# The volume per atom of BPO4 (P1) as a function of biaxial strain in the (001) plane

At what biaxial strain in the (001) plane would the volume per atom of BPO4 (P1) reach 9.698 Å³, within 0.030 Å³? Calculations with PBEsol in Quantum ESPRESSO were used to find out. Only a fixed set of settings was available for the simulations: -3, -2, -1 and 0 %.

The first run, at 0 %, gave 10.060 Å³.

The value so far was too high. Since stretching a crystal usually gives it more volume, the next run used -2 %, which gave 9.715 Å³. That was close enough to 9.698 Å³, and the search ended after two runs.